This study searches for the biaxial strain in the (0001) plane that brings the density of Na3Sb (P6_3/mmc) to 2.70 g/cm³, to within 0.01 g/cm³, using PET-OMAD-S calculations in UPET. Runs can be performed at -1.5, -0.75, 0, +0.75 and +1.5 %, and at no settings in between.

Starting from 0 %, the first result is 2.74 g/cm³.

At this point the result is too high. It is known that stretching a crystal usually lowers its density. This points the search toward +1.5 %, where the value is 2.67 g/cm³.

A straight line through the last two runs reaches the target at about +0.86 %. The nearest available setting is +0.75 %, which gives 2.70 g/cm³.

The result lies within the tolerance, and the search is complete after three runs.